In this part we want to find which of 10 sheets that contain tungsten has a work function of 5.01 eV, within 0.05 eV. The work function is calculated for one candidate at a time with PBEsol in the unnamed plane-wave code. From earlier calculations we already know the mean nearest-neighbour distance for every candidate. These values are shown here:

```
candidate   mean nearest-neighbour distance (Å)
Ta4WS10                                  2.4396
VWSe4                                    2.4848
ZrWSe4                                   2.5659
Zr2VWTe8                                 2.7555
TaWMoS6                                  2.4017
ReW2MoSe8                                2.5130
Nb2W2MoS10                               2.4040
VWTe4                                    2.6699
VWS4                                     2.3483
NbWS4                                    2.4103
```

Previous results for sheets that contain tungsten suggest that the mean nearest-neighbour distance and the work function tend to move in opposite directions: a larger mean nearest-neighbour distance mostly means a smaller work function. We let this guide our choice.

For Ta4WS10, our first candidate, we get a work function of 5.89 eV. Since this is too high, the next candidate should have a larger mean nearest-neighbour distance. We chose VWTe4 (2.6699 Å) and got 4.90 eV. Since this is too low, the next candidate should have a smaller mean nearest-neighbour distance. We chose ZrWSe4 (2.5659 Å) and got 5.55 eV. We made three runs in total and did not find the crystal we were after. From what we have seen so far, and following the rule that guided the search, its mean nearest-neighbour distance should be somewhere between 2.5659 Å and 2.6699 Å. Unfortunately, no candidate we have not tried yet lies between those two values. The best we managed was 4.90 eV, for VWTe4.